Among 11 crystals of space group P3m1, we search for one with a Debye temperature of 323.5 K within 20.0 K, calculating each candidate separately with MACE-MPA-0 in MACE.

From earlier calculations we already have the volume per atom for every candidate:

```
candidate,volume per atom (Å³)
Co5Pd3SiGe3,13.1
Al8Sb3As3P2,24.9
WMoGeC,12.8
Mg4SiSn3N8,13.5
Cr2AlWN4,8.9
CrCoTeSe,18.3
ZrNb2VN4,10.7
NbCrMo,15.1
Cd3HgTe2S2,31.6
CdHgTeSe,33.6
MnCoPd,13.5
```

Here we rely on earlier results for crystals of space group P3m1, in which a larger volume per atom mostly goes together with a lower Debye temperature. The first candidate is ZrNb2VN4, whose Debye temperature comes out as 687.6 K. To bring the result down, the search picks a crystal with a larger volume per atom: Cd3HgTe2S2 (31.6 Å³). It gives 162.4 K. The last two results, joined by a straight line, point to a volume per atom of about 25.2 Å³. Nearest among those left is Al8Sb3As3P2 (24.9 Å³), which yields 334.3 K. This is the crystal we were looking for, so the search ends.